Value of the biaxial strain in the (0001) plane for a chosen strain normal to the plane in Sc2GaInO6 (P-3m1)

The strain normal to the plane of Sc2GaInO6 (P-3m1) should reach -1.4 %, within 0.1 %. The biaxial strain in the (0001) plane needed for this is found from SevenNet-0 calculations in SevenNet. Calculations are available only at the following settings: -2, -1, +1 and +2 %.

The run at +1 % comes first and gives -0.7 %. Because a crystal that is stretched in a plane usually gets thinner across it and the value so far is too high, +2 % is the setting to try next. It gives -1.4 %. The target of -1.4 % is thus met within the tolerance, and the search stops here.